Which of 12 crystals that contain bromine has a volume per atom of 36.87 Å³, within 0.80 Å³? To answer this, the volume per atom is calculated for one candidate at a time with r2SCAN+SOC in the unnamed code. The mean atomic mass of each candidate is already known and is listed below.

\begin{tabular}{lrr}
\hline
candidate & structure & mean atomic mass (u) \\
\hline
SrBiBrO2 & Cmcm & 81.7 \\
Cs2NaYBr6 & Fm-3m & 85.7 \\
KAgPdBr4 & Pmmm & 81.9 \\
WPb3BrClO5 & Cmcm & 91.0 \\
Cs2YAgBr6 & Fm-3m & 94.2 \\
Cs2SnBr6 & Fm-3m & 96.0 \\
CsRbBr2 & P4/mmm & 94.5 \\
CsBr & CsCl type & 106.4 \\
RbBr & CsCl type & 82.7 \\
Cs2YCuBr6 & Fm-3m & 89.8 \\
CsKPdBr4 & Pmmm & 85.4 \\
Cs2YInBr6 & Fm-3m & 94.9 \\
\hline
\end{tabular}

Among crystals that contain bromine, a higher mean atomic mass has mostly gone with a larger volume per atom in earlier results, and the choice of candidates is guided by this.

The search starts with KAgPdBr4, which gives 29.91 Å³.

This is too low, so the next candidate has a higher mean atomic mass: WPb3BrClO5, with 91.0 u. It gives 19.09 Å³.

This goes against the rule of thumb: WPb3BrClO5 lies further from the target, showing that mean atomic mass is not the whole story. The search goes on. Since the result falls short of the target, Cs2SnBr6 is chosen next for its higher mean atomic mass of 96.0 u. Its value is 36.82 Å³.

Being within the tolerance, this crystal satisfies the search, and no further candidates are examined.